This section finds, by PET-MAD-S 1.6 calculations in UPET, the strain along [001] under uniaxial stress at which the volume per atom of Na5InSe2S2 (P2_1) comes within 0.01 Å³ of 24.78 Å³. Calculations are available only at -1, -0.5, 0, +0.5 and +1 %.

An initial calculation at 0 % gives 24.75 Å³. The result is too low. The next setting, +1 %, was taken on the side indicated by the fact that stretching a crystal usually gives it more volume. It gave 24.81 Å³.

A straight line through the last two results puts the target near +0.50 %. At +0.5 %, the nearest setting available, the value is 24.78 Å³. This meets the target within the tolerance. No further runs were made.

Complete list of runs, in order of execution:

| strain (%) | volume per atom (Å³) |
|---|---|
| 0 | 24.75 |
| 1 | 24.81 |
| 0.5 | 24.78 |